Finding the strain along [0001] under uniaxial stress that gives GaInS2 (P-6m2) a set density

At which strain along [0001] under uniaxial stress does the density of GaInS2 (P-6m2) come to 4.36 g/cm³, within 0.01 g/cm³? We find out with PBE+D3(BJ) in VASP. Our data set gives results at -3.6, -2.4, -1.2 and 0 % only.

Run one uses -1.2 % and yields 4.41 g/cm³. Physics points the way here: stretching a crystal usually lowers its density. With the value too high, we pick 0 %. The result is 4.36 g/cm³. That is close enough to 4.36 g/cm³, and we stop here after two runs.